### Reaching a set maximum zone-centre phonon frequency without LO shift in Cd2Ge2AsP3 (C2) by changing the strain along [100] under uniaxial stress

Target: a maximum zone-centre phonon frequency without LO shift of 374 cm⁻¹ for Cd2Ge2AsP3 (C2), with a tolerance of 1 cm⁻¹. We vary the strain along [100] under uniaxial stress and calculate each case with PBEsol in the unnamed code. Any run has to use one of -2, -1, 0, +1 and +2 %. Settings in between are not available.

Starting from 0 %, we obtain 370 cm⁻¹. That is too low. One run does not tell us which way to go, so we try +1 % next and get 366 cm⁻¹. Drawing a line through the last two points puts the target near -1.0 %. We take -1 %, the closest option, and get 374 cm⁻¹. That is inside the tolerance. No further runs are needed.